Runs with PBE+D3(BJ) in VASP were made to find the biaxial strain in the (0001) plane at which W4Se3S5 (P3m1) had an effective electron mass of 0.443 mₑ, within 0.005 mₑ. Only the settings -3, -2, -1 and 0 % were available for the runs.

At 0 %, the first run gave 0.543 mₑ.
A value that was too high came from the first run, which had used the setting at the end of the range. The search therefore continued with -2 % on the only side left, and this run gave 0.472 mₑ.
The last two runs, joined by a straight line, pointed to about -2.8 %. At -3 %, the closest available setting, the result was 0.442 mₑ.
This met the tolerance, and no further runs were needed. In total, three runs were made.